## Adjusting the strain along [001] under uniaxial stress to reach a target mean nearest-neighbour distance in LiAl (Fd-3m)

Our goal is a mean nearest-neighbour distance of 2.7119 Å for LiAl (Fd-3m), within 0.0005 Å, and the setting we can change is the strain along [001] under uniaxial stress. We find it by running PBE+D3(BJ) calculations in CP2K. It helps to know from the start that runs are possible only at 0, +1, +2 and +3 % and at no setting in between.

As a starting point we choose 0 %, and the calculation gives 2.7020 Å. At this point the result is too low. Here a basic fact helps us: stretching a crystal usually moves its atoms apart. Following it, we choose +2 % for the next run and obtain 2.7080 Å.

A linear estimate from the last two runs puts the target at about +3.3 %. The nearest setting we can use is +3 %, which gives 2.7120 Å. We have reached 2.7119 Å within the tolerance, and the search ends here.